**Finding the biaxial strain in the (110) plane that gives ZrHf3N4 (I4/mmm) the volume per atom we want**

We want the biaxial strain in the (110) plane at which the volume per atom of ZrHf3N4 (I4/mmm) reaches 12.199 Å³, within 0.030 Å³, and we find it with PBE calculations in Quantum ESPRESSO. The runs are limited to -1.2, 0, +1.2 and +2.4 %, and nothing in between.

Our first try is at −1.2 %, and it comes out at 11.636 Å³.
Right now we are too low. Here the physics helps: stretching a crystal usually gives it more volume. That points us to +1.2 %, which gives 12.002 Å³.
The linear estimate from the last two runs puts the target at about +2.5 %. So we go to +2.4 %, the nearest setting we have, which gives 12.192 Å³.
With 12.192 Å³ at +2.4 %, we meet the target of 12.199 Å³ and stop.